## Selecting by elastic constant C11 from a set of crystals of two elements

We look for a crystal with an elastic constant C11 of 209 GPa, give or take 20 GPa, among 14 crystals of two elements. The calculations use PBEsol in VASP and are done for one candidate at a time.

For each candidate, the mean nearest-neighbour distance is available from earlier calculations, as listed here.

| candidate | structure | mean nearest-neighbour distance (Å) |
|---|---|---|
| LaCu | CsCl type | 3.1088 |
| Ti2Pt | antifluorite | 2.6169 |
| CdTe | R3m | 2.8110 |
| CuPt | R-3m | 2.6363 |
| Al5Co | R-3c | 2.6762 |
| NbNi3 | I4/mmm | 2.5384 |
| Co3Mo | Cu3Au type | 2.5031 |
| LaBr3 | P6_3/m | 3.0633 |
| ZrNb2 | cubic Laves | 2.9031 |
| TaN | I4_1md | 2.2074 |
| Nb3Pt | Pm-3n | 2.6396 |
| Ba2Hg | I4/mmm | 3.5005 |
| MgS | wurtzite | 2.4444 |
| HfZn3 | Cu3Au type | 2.8100 |

We can be guided by a trend seen before in crystals of two elements: those with a larger mean nearest-neighbour distance mostly have a lower elastic constant C11. A calculation for Ba2Hg comes first and yields 37 GPa. This is too low, so we turn to a crystal with a smaller mean nearest-neighbour distance: LaCu, with 3.1088 Å. It gives 77 GPa. The result is below the target. The next candidate should have a smaller mean nearest-neighbour distance, so we take ZrNb2 (2.9031 Å) and obtain 185 GPa. The linear estimate from the last two results is a mean nearest-neighbour distance of about 2.8574 Å. We take CdTe, whose mean nearest-neighbour distance of 2.8110 Å is nearest, and obtain 62 GPa. The value for CdTe is further from the target than before. This shows that the mean nearest-neighbour distance alone does not fix the result, and the search continues. We are below the target, so we move to Ti2Pt, with a smaller mean nearest-neighbour distance of 2.6169 Å. Its result is 195 GPa. We have found the crystal we were looking for, which ends the search.